**The minimum direct gap of crystals of space group R3m: finding a suitable crystal**

The problem is to find which of 9 crystals of space group R3m has a minimum direct gap of 1.8 eV, within 0.1 eV. The minimum direct gap is calculated with HSE06@PBE in GPAW 26.7.0, for one candidate at a time. The geometries were not optimized anew: they had been relaxed beforehand with PBEsol.

The known values of the mean atomic mass for the candidates are given in the following table.

```json
[
  {"candidate": "SrCaNF", "mean atomic mass (u)": 40},
  {"candidate": "MgCdSe2", "mean atomic mass (u)": 74},
  {"candidate": "ZnAlPS", "mean atomic mass (u)": 39},
  {"candidate": "LiInH2F2", "mean atomic mass (u)": 27},
  {"candidate": "RbLiTa2O6", "mean atomic mass (u)": 55},
  {"candidate": "Tl3SbS3", "mean atomic mass (u)": 119},
  {"candidate": "Zn2SeS", "mean atomic mass (u)": 60},
  {"candidate": "NaSbTeSe", "mean atomic mass (u)": 88},
  {"candidate": "CsGeBr3", "mean atomic mass (u)": 89}
]
```

Among crystals of space group R3m, a higher mean atomic mass has mostly gone together with a smaller minimum direct gap in earlier results. We use this tendency to choose among the candidates.

The first calculation, for ZnAlPS, yields a minimum direct gap of 3.0 eV. This is too high, so a crystal with a higher mean atomic mass is taken next: MgCdSe2, with a mean atomic mass of 74 u. It gives 2.2 eV. From a linear estimate based on the last two results, the target should lie at a mean atomic mass of about 92 u. The nearest candidate left is CsGeBr3 (89 u), which gives 0.9 eV. A linear estimate from the last two results places the target near a mean atomic mass of 79 u. The closest remaining candidate is NaSbTeSe, with 88 u. It yields 1.7 eV. This meets the requirement, and the search is complete after four runs.